**Tuning the band gap of LiCl (rock salt) by pressure**

For LiCl (rock salt), the question is which pressure gives a band gap of 9.153 eV within 0.020 eV. Each run is a G0W0@PBE calculation in ABINIT 10.8.3. The geometries were relaxed with r2SCAN prior to these calculations. Calculations are available only at 0, 1.5, 3, 4.5 and 6 GPa.

Starting at 1.5 GPa, the run gives 9.374 eV. Too high so far. A second run at 0 GPa fixes the direction and gives 9.139 eV. The result meets the target of 9.153 eV within the tolerance. The search is complete. The runs, interpolated, place exactly 9.153 eV near 0.09 GPa.